Selection of a candidate from crystals of three elements on the basis of formation energy

We sought, among 13 crystals of three elements, a crystal with a formation energy of −1.84 eV/atom, within 0.10 eV/atom. The formation energy was calculated for one candidate at a time with PBE in SIESTA.

The volume per atom of each candidate, as known from earlier calculations, is listed in the table below.

| candidate | structure | volume per atom (Å³) |
|---|---|---|
| TiMoN | P2_1/c | 12.2 |
| Al4N3F3 | C2 | 10.1 |
| ZnGa2Pt | P-3m1 | 18.2 |
| Sc3AlN4 | Pmmm | 10.9 |
| LiAl2Ni | Heusler | 12.8 |
| Cu4AgIr | Pm | 13.3 |
| MgSc2O4 | spinel | 12.3 |
| MgHgS2 | P-4m2 | 24.6 |
| YSc5N6 | C2/m | 12.1 |
| TaVO5 | Pm | 12.7 |
| Ca3P2O8 | R-3m | 11.8 |
| NiAu3Sn4 | P2/m | 22.3 |
| Al2NiRu | P4/mmm | 12.9 |

Previous results for crystals of three elements show a general tendency for the formation energy to be higher when the volume per atom is larger, and candidates were chosen with this in mind. For Cu4AgIr, taken first, the result is 0.12 eV/atom. Since the result is too high, a candidate with a smaller volume per atom was selected, namely Al4N3F3 (10.1 Å³), which gives −2.02 eV/atom. The last two results, connected by a straight line, point to a volume per atom of around 10.4 Å³. Of those remaining, Sc3AlN4 lies nearest at 10.9 Å³ and yields −1.88 eV/atom. This crystal is therefore the one sought, and the search ends here.